At which biaxial strain in the (001) plane does the band gap of HfWSi2O8 (Imm2) come to 0.58 eV, within 0.01 eV? We answer this with calculations using r2SCAN in VASP 6.6.1. We restrict the calculations to the settings -1, 0, +1 and +2 %, since the setup admits no others.

We start at 0 % and obtain 0.64 eV.
The result exceeds the target. We test +2 % to learn which way the value moves and get 0.51 eV.
A straight line through the two latest runs points to about +0.9 %. The closest available setting, +1 %, returns 0.57 eV.
At +1 % the value is 0.57 eV, close enough to 0.58 eV. The search takes three runs.